This search uses r2SCAN in VASP 6.6.1 to find out at which pressure the lattice parameter b of Ti3WSi4 (Pmm2) comes to 8.1036 Å, within 0.0020 Å. The available settings are limited to 0, 2, 4, 6 and 8 GPa.

First up is 2 GPa, giving 8.1143 Å. 6 GPa comes next, because the value is too high and pressure usually shortens the lattice parameters. This run gives 8.0937 Å. Drawing a straight line through the last two results puts the target near 4.1 GPa. We run the nearest available setting, 4 GPa, and get 8.1039 Å. The run at 4 GPa gives 8.1039 Å and meets the target. The search took three runs in total.